Runs with r2SCAN+D3(BJ) in VASP are used to find the biaxial strain in the (0001) plane at which WMoTe2Se2 (P-6m2) reaches a minimum direct gap of 0.336 eV. A deviation of up to 0.008 eV is accepted. Runs are possible only at -0.5, 0, +0.5 and +1 %.

The search begins with a run at +1 %, which gives 0.285 eV. The first run sat at the edge of the available settings. Its value came out too low. All remaining candidates lie on one side, and +0.5 % is next. It yields 0.338 eV. This is close enough to the target of 0.336 eV. The search is complete.